A search over biaxial strain in the (110) plane for a target density of ZnCu2SiTe4 (I-42m)

At which biaxial strain in the (110) plane does ZnCu2SiTe4 (I-42m) have a density of 5.827 g/cm³, within 0.020 g/cm³? We answer this question with r2SCAN calculations in VASP. Only the settings -3, -1.5, 0, +1.5 and +3 % are open to us for calculations.

We begin with a run at 0 %, which gives 5.707 g/cm³. So far the result is too low. We know that stretching a crystal usually lowers its density. This points to -1.5 %, which yields 5.817 g/cm³. The search stops here, with two runs in total, because this value matches 5.827 g/cm³ closely enough.